**Which pressure yields the wanted Fermi velocity in Te (Pm-3m)**

Which pressure gives Te (Pm-3m) a Fermi velocity of 16.24 ×10⁵ m/s? A deviation of up to 0.03 ×10⁵ m/s is accepted. The Fermi velocity is calculated with r2SCAN in VASP 6.6.1. The available settings are 0, 1.5, 3 and 4.5 GPa. No others can be computed.

At 0 GPa, the result is 15.69 ×10⁵ m/s. The result is too low, and the first run sat at the edge of the range. So only one direction is left. Running 1.5 GPa gives 15.90 ×10⁵ m/s. A straight line through the last two results points to 3.9 GPa. The nearest setting we can use is 4.5 GPa. It gives 16.23 ×10⁵ m/s. With 16.23 ×10⁵ m/s, the run at 4.5 GPa meets the target of 16.24 ×10⁵ m/s. In total, three runs were needed.